Ba3TiMoO8 (R3m): lattice parameter c against share of Ba replaced by Sr

For Ba3TiMoO8 (R3m), the lattice parameter c depends on the share of Ba replaced by Sr. Using PBEsol in VASP, we search for the share of Ba replaced by Sr that gives 21.2239 Å, within 0.0500 Å. Consider only 0, 33.3, 66.7 and 100 %, since runs at any other setting are not possible here.

The first run, at 33.3 %, gives 21.0391 Å. The value is below the target, and a single point gives no direction. We therefore try 66.7 %, which gives 20.5039 Å. Since the step increased the distance to the target, the next setting is 0 %, on the opposite side. It yields 21.2236 Å. This lies within the tolerance, and the search ends.